Here we search 10 point defects in crystals that contain scandium for a substitution energy of 4.2 eV. The tolerance is 0.3 eV. We calculate one candidate after the other with PBE in VASP.

From earlier calculations, each candidate has a known change in volume per atom. The table collects them.

| candidate | crystal structure | defect | change in volume (%) |
|---|---|---|---|
| YScIn2N4 | R-3m | C-doped, cell of 32 atoms | 0.69 |
| Mg2ScGa3O8 | Cm | Ge-doped, cell of 28 atoms | 1.14 |
| Sc3In2N5 | C2/m | Zr-doped, cell of 30 atoms | 0.54 |
| ScAlO3 | R3c | Cd-doped, cell of 40 atoms | 4.97 |
| Sc5InN6 | Cmmm | Ti-doped, cell of 24 atoms | −1.70 |
| Sc3InN4 | I4/mmm | Hg-doped, cell of 32 atoms | 0.70 |
| ScGaCu2O4 | P-3m1 | Hg-doped, cell of 32 atoms | 2.41 |
| ScZr3N4 | Pm-3m | B-doped, cell of 32 atoms | 1.30 |
| ScIn3O6 | R3 | Ga-doped, cell of 30 atoms | −2.23 |
| ScTi3N4 | Pm-3m | In-doped, cell of 32 atoms | 2.38 |

To choose, we use what earlier results show for point defects in crystals that contain scandium. Those with a larger change in volume per atom mostly have a higher substitution energy as well.

The first candidate is Zr-doped Sc3In2N5. Its substitution energy comes out as 0.8 eV. The result is too low. We move to a larger change in volume per atom and take In-doped ScTi3N4 (2.38 %). It gives 5.4 eV. This is too high, so we go to a crystal with a smaller change in volume per atom. That is B-doped ScZr3N4, with 1.30 %. Its result is 2.8 eV. So far the results point to a window. The wanted crystal should have its change in volume per atom between 1.30 % and 2.38 %. That follows from the data and from the rule we searched by. But no untried candidate sits in that window, so the search closes empty. Closest so far: In-doped ScTi3N4, with 5.4 eV.